The task is to identify which of 16 crystals that contain hafnium reaches a maximum zone-centre phonon frequency without LO shift of 570.57 cm⁻¹ within 20.00 cm⁻¹. Calculations with rev-vdW-DF2 in CP2K 2026.2 treat one candidate at a time.

Earlier calculations give the volume per atom of each candidate, listed in the following table.

| candidate | structure | volume per atom (Å³) |
|---|---|---|
| HfTaN2 | P-3m1 | 11.303 |
| HfSeS | C2/m | 23.619 |
| HfTiS4 | P2/m | 20.069 |
| HfTaSe4 | P-6m2 | 23.183 |
| HfSnTe2S2 | Imma | 28.116 |
| ZrHfO4 | I-4m2 | 14.217 |
| HfMoS4 | P-6m2 | 19.514 |
| HfNbCN | P4/mmm | 11.504 |
| HfSnS4 | P-3m1 | 22.628 |
| HfTiS4 | P3m1 | 20.887 |
| HfI4 | P2/c | 41.174 |
| HfC | zinc blende | 15.576 |
| ZrHfC2 | P4/mmm | 12.745 |
| Hf2TeSe2S | P3m1 | 25.411 |
| HfS3 | P2_1/m | 20.097 |
| HfSnO4 | Cmmm | 12.590 |

Among crystals that contain hafnium, a larger volume per atom mostly goes with a smaller value of maximum zone-centre phonon frequency without LO shift, according to earlier results. The search makes use of this.

First, Hf2TeSe2S is calculated, giving a maximum zone-centre phonon frequency without LO shift of 291.40 cm⁻¹. To raise the value, the next candidate is HfNbCN, with a smaller volume per atom of 11.504 Å³. Its result is 577.46 cm⁻¹. This is the crystal that was looked for, and the search ends.